The task is to find which of 12 crystals of space group F-43m comes to a minimum direct gap of 1.96 eV, allowing 0.20 eV. The candidates are calculated with r2SCAN in the unnamed plane-wave code, one at a time.

For every candidate, the mean atomic mass is already available, as shown below.

| candidate | mean atomic mass (u) |
|---|---|
| K2InBO4 | 33.5 |
| CsLiCrO4 | 36.5 |
| CsLiMoS4 | 52.0 |
| HfSiO4 | 45.1 |
| K2ScBO4 | 24.7 |
| SrLaAgTeO6 | 55.8 |
| CsLiMoO4 | 42.8 |
| PtTeS | 118.2 |
| Zn4SiSnO8 | 38.3 |
| Mg4TiSiO8 | 21.5 |
| LiScCo4Se8 | 65.7 |
| CsLiWO4 | 55.4 |

Among crystals of space group F-43m, the minimum direct gap has mostly been found to decrease as the mean atomic mass becomes higher in earlier results, so this helped decide which candidate to try next.

Starting with PtTeS, the minimum direct gap comes out as 0.98 eV. The value is too low. The next choice is therefore LiScCo4Se8, which has a lower mean atomic mass of 65.7 u, and its result is 1.10 eV. The result lies below the target, so CsLiMoS4 is tried next, as its mean atomic mass is lower (52.0 u). It gives 1.97 eV. The search is complete: CsLiMoS4 gives 1.97 eV, after three runs in total.